The aim is to find the thickness of a film with (001) faces at which the mean nearest-neighbour distance of Ta (bcc) reaches 2.8351 Å, within 0.0010 Å, using EAM calculations in LAMMPS 22 Jul 2025. At present, the calculations can be carried out at 4.9, 8.2, 11.5 and 14.8 Å only.

Starting at 11.5 Å, the calculation gives 2.8377 Å. That is too high, and one run does not show which way to go, so a second run follows at 8.2 Å. It gives 2.8353 Å. With this result inside the tolerance, no further runs are needed.